Which of the crystals that contain hydrogen reaches a given elastic constant C33

To find a crystal with an elastic constant C33 of 124.2 GPa, within 9.0 GPa, candidates from a set of 9 crystals that contain hydrogen are calculated one by one. The calculations use PBE in VASP.

The following table collects the mean nearest-neighbour distance of the candidates, as found in earlier calculations.

```
candidate        mean nearest-neighbour distance (Å)
CsNaHI (P4mm)                                  2.717
RbNaHI (P4mm)                                  2.685
Na2HCl (P4/mbm)                                2.504
LuHS (P4/nmm)                                  2.439
ScH2F (P4/mmm)                                 1.969
Ca2HN (P-3m1)                                  2.477
Cs3HBr2 (P-6m2)                                3.539
GaH2F (P4/mmm)                                 1.787
LuH2Cl (P6/mmm)                                2.261
```

Within crystals that contain hydrogen, previous results show an opposite trend between the two properties: as the mean nearest-neighbour distance increases, the elastic constant C33 mostly decreases. The next candidate is chosen with this in mind.

For the first candidate, ScH2F, the calculation gives 261.8 GPa.

The last result is too high, so a crystal with a larger mean nearest-neighbour distance is next: RbNaHI, whose mean nearest-neighbour distance is 2.685 Å. It gives 24.6 GPa.

Drawing a straight line through the last two points gives a mean nearest-neighbour distance of roughly 2.384 Å for the target, and the nearest remaining candidate, LuHS (2.439 Å), yields 125.7 GPa.

This is the crystal that was looked for, found after three runs.